### Biaxial strain in the (001) plane and the density of Si11Ge (P-4m2)

Search for the biaxial strain in the (001) plane that brings the density of Si11Ge (P-4m2) to 2.52 g/cm³, within 0.01 g/cm³. The values are calculated with PET-OMat-S in UPET. Runs can be made only at 0, +1.2, +2.4 and +3.6 %. Settings in between cannot be run.

The search begins at 0 %, with a result of 2.56 g/cm³. Because stretching a crystal usually lowers its density and the current value is too high, the next setting to try is +1.2 %. This yields 2.52 g/cm³. The tolerance is met. The search stops here.